Among 11 crystals that contain boron, a crystal with a minimum direct gap of 1.4 eV, within 0.1 eV, is sought. The candidates are calculated individually with PW91 in FLEUR MaX-R8.1. The crystal structures had been relaxed beforehand with PBE. The candidates and their mean atomic mass, which is already known, are given below.

| candidate | mean atomic mass (u) |
|---|---|
| GaBP2 (P-4m2) | 35.62 |
| Al3BAs2P2 (Pmm2) | 37.94 |
| BAs (zinc blende) | 42.87 |
| YGa2B3N6 (P3m1) | 28.74 |
| InBP2 (P-4m2) | 46.89 |
| BP (zinc blende) | 20.89 |
| InBN2 (P-4m2) | 38.41 |
| AlBP2 (P-4m2) | 24.93 |
| B2PN (R3m) | 16.65 |
| BC2N (P222_1) | 12.21 |
| GaBP2 (R3m) | 35.62 |

For crystals that contain boron, previous results indicate that the minimum direct gap is mostly smaller where the mean atomic mass is higher. The choice of candidates is guided accordingly.

1. The first result, for InBP2, is 0.5 eV.
2. The last value being too low, Al3BAs2P2 follows, with a lower mean atomic mass of 37.94 u. It returns 0.7 eV.
3. Since the value falls short of the target, the next candidate has a lower mean atomic mass. This is YGa2B3N6 (28.74 u), which yields 1.2 eV.
4. On a linear estimate from the last two results, a mean atomic mass of roughly 25.06 u is required. The nearest remaining candidate is AlBP2, at 24.93 u, which yields 0.8 eV.
5. Against expectation, AlBP2 gives a value further from the target. Mean atomic mass evidently does not decide the outcome alone, and the search proceeds. Since the value falls short of the target, the next candidate has a lower mean atomic mass. This is B2PN (16.65 u), which yields 1.4 eV.

With this result inside the tolerance, the crystal is identified and the search stops.